### Searching among films that contain aluminium for a given electron affinity

Which of 13 films that contain aluminium has an electron affinity of 1.7 eV, within 0.1 eV? The electron affinity is calculated for one candidate at a time with HSE06 in VASP. The calculations start from structures that had already been relaxed with r2SCAN.

For each candidate, the band gap is already known from earlier calculations:

```
candidate	crystal structure	film	band gap (eV)
AlGa4Sb5(100)	Imm2	6.5 Å	0.6
YSc2AlInN5(010)	Imm2	9.2 Å	2.1
Al3Sb2As(010)	Imm2	12.7 Å	1.3
Al4Sb2AsP(010)	Cm	10.4 Å	1.1
Al2InSb3(100)	I-4m2	4.4 Å	1.9
Al3BiSbAs(11-20)	P3m1	4.3 Å	2.2
AlAs(10-10)	wurtzite	13.9 Å	2.2
ScAlN2(010)	Pna2_1	10.3 Å	3.6
Sc3AlN4(11-20)	R-3m	4.7 Å	0.9
Al4SbAsP2(11-20)	R3m	6.1 Å	0.7
Al3Ga2Sb5(11-20)	R3m	6.5 Å	0.6
AlInCu2O4(10-10)	P-3m1	13.3 Å	1.7
AlIn2SbP2(010)	Imm2	8.6 Å	1.2
```

The choice is guided by a trend seen in earlier results for films that contain aluminium: those with a larger band gap mostly show a smaller electron affinity.

Starting with Al3Ga2Sb5(11-20), the electron affinity comes out at 4.6 eV. That is too high, so a crystal with a larger band gap comes next: ScAlN2(010), whose band gap is 3.6 eV. It gives 1.7 eV. This crystal is the one that was looked for, so the search ends after two runs.